Among 12 crystals of space group R-3, we look for a formation energy of −1.6893 eV/atom within 0.0900 eV/atom. Candidates are run one after another with PBEsol in GPAW.

From earlier calculations, the volume per atom of every candidate is already known:

| candidate | volume per atom (Å³) |
|---|---|
| CdPtF6 | 13.78 |
| Na2MoSnO6 | 11.66 |
| SiSn3O8 | 10.08 |
| ZrTiTa12 | 17.86 |
| Ta3Se8 | 23.33 |
| TlAgGe2O6 | 14.06 |
| AsTe3H | 22.58 |
| CaGeH6 | 9.48 |
| La4Zr3O12 | 13.48 |
| TiHgB2O6 | 10.39 |
| InAgGe2O6 | 13.70 |
| CaPbC2O6 | 13.30 |

The choice is guided by earlier results for crystals of space group R-3: where the volume per atom is larger, the formation energy is mostly higher as well. For TlAgGe2O6, the first candidate, the result is −1.1000 eV/atom. Too high. Moving to a smaller volume per atom, we try Na2MoSnO6 (11.66 Å³) and get −1.8879 eV/atom. The linear estimate from the last two results is a volume per atom of about 12.26 Å³. CaPbC2O6, with 13.30 Å³, is nearest among those left and gives −1.8824 eV/atom. Below target, so we choose a larger volume per atom. CdPtF6 (13.78 Å³) gives −1.6709 eV/atom. This crystal is the one sought, so the search ends after four runs.